At which biaxial strain in the (0001) plane does the mean nearest-neighbour distance of GaBAsP (R3m) reach 2.103 Å, to within 0.001 Å? We answer this with HSE06 calculations in VASP. Runs are possible only at the following settings: -1.2, 0, +1.2 and +2.4 %.

Starting at -1.2 %, we get 2.084 Å. Because stretching a crystal usually moves its atoms apart, a value that is too low calls for 0 % next. This run gives 2.094 Å.

A linear estimate from the last two runs puts the target near +1.1 %. We run at +1.2 %, the closest setting available, and get 2.103 Å. That meets the target: at +1.2 %, the result is 2.103 Å, after three runs in all.